The question was which of 11 crystals that contain sodium reaches a minimum direct gap of 4.8 eV within 0.2 eV, and we answered it by calculating one candidate at a time with LDA in Quantum ESPRESSO 7.5. Earlier calculations provide the volume per atom for the candidates, as summarised in the table.

| candidate | volume per atom (Å³) |
|---|---|
| NaLi2As (Heusler) | 15.409 |
| Na3ClO (Pm-3m) | 16.955 |
| Na2Te (antifluorite) | 30.048 |
| NaZnP (P4/nmm) | 17.505 |
| Na2Se (antifluorite) | 24.529 |
| NaYAsBr (R3m) | 25.318 |
| NaInO2 (R-3m) | 11.904 |
| NaScO2 (R-3m) | 11.136 |
| Na2CdSe2O6 (R-3m) | 13.940 |
| Na2PdC2 (P-3m1) | 16.999 |
| NaF (zinc blende) | 15.484 |

For crystals that contain sodium, earlier results show a smaller minimum direct gap mostly where the volume per atom is larger, so this trend guides the search.

The first candidate is Na2Se, whose minimum direct gap comes out as 2.0 eV. As this falls short of the target, we moved to Na2CdSe2O6, a crystal with a smaller volume per atom (13.940 Å³), which gives 4.0 eV. The value is below the target, and the next candidate therefore has a smaller volume per atom. For NaScO2, with 11.136 Å³, the result is 4.7 eV. With this the target of 4.8 eV is met within the tolerance, and this crystal is the answer.